# Search over biaxial strain in the (001) plane for a target minimum direct gap in LiBO2 (I-42d)

The objective was a minimum direct gap of 7.310 eV (tolerance 0.005 eV) for LiBO2 (I-42d), adjusted through the biaxial strain in the (001) plane. Runs were done in VASP with PBEsol. No runs could be made outside the settings -0.75, 0, +0.75 and +1.5 %.

The first run, at 0 %, gave 7.277 eV. Too low. A further run at +0.75 % was made to establish the direction and returned 7.308 eV. The result met the target of 7.310 eV within the tolerance, so no further runs were made.